**Locating a crystal with a chosen effective electron mass among crystals that contain phosphorus**

Which of 12 crystals that contain phosphorus has an effective electron mass of 0.071 mₑ, within 0.010 mₑ? We answer this by calculating one candidate at a time with r2SCAN+rVV10 in VASP 6.6.1.

Previous calculations provide the minimum direct gap of all candidates, and we summarise them in the table that follows.

```
candidate,structure,minimum direct gap (eV)
LiZnP,half-Heusler,2.19
GaBP2,P-6m2,0.90
Ni2P2Se3S3,R3,1.34
GaBP2,P3m1,1.33
NbFeP,half-Heusler,1.48
Al2B4P3N3,Amm2,1.55
PbPTe3,R-3,1.24
AlPSe4,I-4,1.95
Al3B5P2N6,P3m1,0.33
Li2SbPO6,R-3,3.17
InBSbP,R3m,0.83
B2PN,P-4m2,0.66
```

Earlier results for crystals that contain phosphorus show that those with a larger minimum direct gap mostly have a larger effective electron mass. This guides the choice of the next candidate.

We begin with Ni2P2Se3S3. Result: 1.392 mₑ.

The value exceeds the target. A candidate with a smaller minimum direct gap is Al3B5P2N6 (0.33 eV), and its result is 0.064 mₑ.

That meets the target of 0.071 mₑ, so the search stops with this crystal.